Finding the pressure that gives RbYS2 (R-3m) the wanted density

The question is at which pressure the density of RbYS2 (R-3m) reaches 3.827 g/cm³, within 0.007 g/cm³. I answered it with PBEsol calculations in VASP 6.6.1. Keep in mind that runs are only possible at 0, 0.5, 1 and 2 GPa, so the answer has to be one of those settings.

The first run, at 0 GPa, gives 3.747 g/cm³.

The current value is too low, and pressure raises the density. That makes 1 GPa the sensible next step. It gave 3.824 g/cm³.

That sits within the tolerance of the target, so no further runs are needed. Total: two runs.